# Dependence of the film height of ZrPtSe2S2 (single layer) on the biaxial strain in its plane

Calculations with PBEsol, performed in Quantum ESPRESSO 7.5, are used to find the biaxial strain in its plane at which ZrPtSe2S2 (single layer) has a film height of 3.21 Å, allowing a deviation of 0.01 Å. Calculations are available only at the settings 0, +0.8, +1.6 and +3.2 %.

The initial run is made at +3.2 % and gives 3.14 Å. The result of the first run, made at an end of the range, is too low. Only settings on one side are left, and +0.8 % comes next, giving 3.24 Å. From the last two runs, a linear estimate puts the target at roughly +1.52 %. At +1.6 %, the nearest setting available, the result is 3.21 Å. This meets the target of 3.21 Å within the tolerance, and the search concludes after three runs.